Calculations with PET-OMat-S+D3(BJ) in UPET were used to find the biaxial strain in the (001) plane at which the mean nearest-neighbour distance of P3N5 (Imm2) is 1.666 Å, within 0.001 Å. Only -3.6, -2.4, -1.2 and 0 % can be run, and nothing in between.

I began at 0 % and got 1.668 Å.

Current result: too high. Stretching a crystal usually moves its atoms apart, so the correction points one way, and -1.2 % is the next run. It gives 1.666 Å. That is within the tolerance of the target, so the search stops here after two runs.